Goal of this workflow: among 15 crystals that contain arsenic, find one whose maximum zone-centre phonon frequency without LO shift is within 20 cm⁻¹ of 585 cm⁻¹. The candidates are calculated one at a time in VASP at the PBEsol level. Here is the volume per atom for each candidate, as found in earlier calculations.

\begin{tabular}{lrr}
\hline
candidate & structure & volume per atom (Å³) \\
\hline
InAsO3 & R3m & 15.60 \\
PdAsSe & P2\_13 & 18.73 \\
Al3AsP2 & P-4m2 & 21.25 \\
NaSr2AsI2 & P-6m2 & 34.72 \\
CaMg2As2 & P-3m1 & 22.95 \\
GaIn5As2N4 & P31m & 18.25 \\
GaIn4As4P & R3m & 26.55 \\
CaCd2As2 & P-3m1 & 23.52 \\
Zn2AsBr & P3m1 & 24.89 \\
ScAg2AsS4 & P2/m & 18.35 \\
NaSnAs & P6\_3mc & 26.98 \\
Al2BSbAs2 & I-4m2 & 21.52 \\
Ga2SbAs3 & P3m1 & 25.97 \\
Ga4As3P & P-4m2 & 22.00 \\
KZnAs & P-6m2 & 26.02 \\
\hline
\end{tabular}

Among crystals that contain arsenic, a larger volume per atom has mostly gone with a lower maximum zone-centre phonon frequency without LO shift in earlier results, and the search uses this to choose candidates.

We start with GaIn4As4P, which gives 339 cm⁻¹. Too low, so we pick a candidate with a smaller volume per atom. PdAsSe has 18.73 Å³ and gives 228 cm⁻¹. With PdAsSe, the result moved away from the target. The volume per atom is a useful guide here, but not a complete one. Since we fell short, the next choice is InAsO3, with a smaller volume per atom of 15.60 Å³. Its result is 738 cm⁻¹. Going by a straight line through the last two points, the target should sit at a volume per atom of about 16.54 Å³. The best match still available is GaIn5As2N4, with 18.25 Å³. Its result is 575 cm⁻¹. This crystal meets the target within the tolerance. The search took four runs in total.